We have 8 crystals of two elements. We want one whose minimum direct gap is 4.7 eV, give or take 0.1 eV. Candidates are calculated one by one with vdW-DF2 in VASP.

The known values of mean atomic mass for the candidates are as follows.

| candidate | structure | mean atomic mass (u) |
|---|---|---|
| CO2 | Pa-3 | 14.67 |
| Al2O3 | C2/m | 20.39 |
| Mg2Si | antifluorite | 25.56 |
| Se2C | Pa-3 | 56.65 |
| MgO | rock salt | 20.15 |
| Al2O3 | Cmc2_1 | 20.39 |
| Al2O3 | R-3c | 20.39 |
| HgCl2 | Pnma | 90.50 |

Earlier work on crystals of two elements helps here. In those crystals, the minimum direct gap mostly falls as the mean atomic mass rises. So we pick candidates accordingly.

The first candidate is CO2. Its minimum direct gap comes out at 6.4 eV. This is above the target. Next comes Se2C, whose mean atomic mass is higher: 56.65 u. It gives 2.4 eV. Drawing a straight line through the last two results suggests a mean atomic mass of about 32.51 u. Next is Mg2Si, which comes nearest with 25.56 u. It returns 1.8 eV. So Mg2Si moved us away from the target. The rule of thumb fails here, and the mean atomic mass is not the whole story. The search goes on. A lower mean atomic mass should bring the value up. So we try MgO, at 20.15 u. The result is 4.6 eV. So this crystal is the one sought. We stop here.